Screening point defects in crystals that contain arsenic by change in volume per atom

I have 12 point defects in crystals that contain arsenic to choose from and want one with a change in volume per atom of -2.55 %, within 0.10 %. The change in volume per atom is calculated with PET-OMat-S+D3(BJ) in UPET, candidate by candidate. For each candidate, the distance to the site's neighbours is known from earlier calculations and is given here.

| candidate | crystal structure | defect | mean distance to neighbours (Å) |
|---|---|---|---|
| Ta2Nb2AsP3 | C2 | Sn-doped, cell of 32 atoms | 2.677 |
| InAs | wurtzite | Te-doped, cell of 36 atoms | 2.888 |
| Al5SbAs2P2 | Imm2 | Si-doped, cell of 30 atoms | 2.409 |
| Ga5InAs6 | P3m1 | Zn-doped, cell of 48 atoms | 2.443 |
| Rb3As5O9 | P31m | Si-doped, cell of 34 atoms | 1.653 |
| Al3As2P | I-4m2 | Ge-doped, cell of 30 atoms | 2.419 |
| AlIn3As2P2 | Pmm2 | Si-doped, cell of 32 atoms | 2.542 |
| AlInSbAs | P3m1 | Sn-doped, cell of 36 atoms | 2.776 |
| Al2GaAs2P | I-4m2 | 10% Se | 2.534 |
| K2SnAs2S6 | P-3 | 16.7% Cl | 2.831 |
| Al2GaAs3 | Imm2 | P-doped, cell of 30 atoms | 2.382 |
| Ga2AsP | P-4m2 | 25% Si, +1% biaxial strain in the (001) plane | 2.385 |

For point defects in crystals that contain arsenic, earlier results suggest that the change in volume per atom is mostly larger where the distance to the site's neighbours is larger. I let this guide the search.

I start with Sn-doped AlInSbAs, whose change in volume per atom comes out as 1.33 %.

That is too high, so I turn to a crystal with a smaller distance to the site's neighbours: P-doped Al2GaAs3, whose distance to the site's neighbours is 2.382 Å. It gives -0.83 %.

Too high, so the next candidate should have a smaller distance to the site's neighbours. I pick Si-doped Rb3As5O9, with 1.653 Å, which gives -2.59 %.

This crystal meets the requirement, so no further candidates need to be checked.